The task is to tune the pressure for V12AlSn3 (Pmmm) until its lattice parameter b is 4.89 Å, give or take 0.01 Å. Each run is an r2SCAN calculation in VASP 6.6.1. The setting is limited to a fixed set. It can take 0, 5, 10 and 20 GPa, and nothing in between.

First run: 0 GPa. Result: 4.93 Å. So far the value is too high. Physics helps here: pressure usually shortens the lattice parameters. The next run therefore uses 5 GPa and gives 4.89 Å. This meets the target of 4.89 Å. The search took two runs.